This section finds the pressure that gives MoP (WC type) a basal-plane product of resistivity and mean free path of 12.450 ×10⁻¹⁶ Ω m². The tolerance is 0.010 ×10⁻¹⁶ Ω m². AM05 calculations in VASP 6.6.1 are used. The available settings are 0, 2, 4 and 6 GPa. No other settings can be run.

The first run, at 2 GPa, gives 12.347 ×10⁻¹⁶ Ω m². This lies below the target. A second setting, 0 GPa, is tried to find the direction. The result is 12.448 ×10⁻¹⁶ Ω m². This is within the tolerance, so the search ends.